The aim here is to find the biaxial strain in the (001) plane at which Hf2NiPtSi4 (Pm) has an in-plane stress of −3.532 GPa, to within 0.300 GPa, using PBEsol in GPAW. The calculations are limited to a fixed set of settings, namely -1.5, -0.75, +0.75 and +1.5 %.

The search begins at −0.75 %, with a result of −1.717 GPa. So far the value is too high. Since more stretching needs more tensile stress, the next run moves to the side that this points to, with −1.5 %, and gives −3.516 GPa. That is within the tolerance, so the search stops here.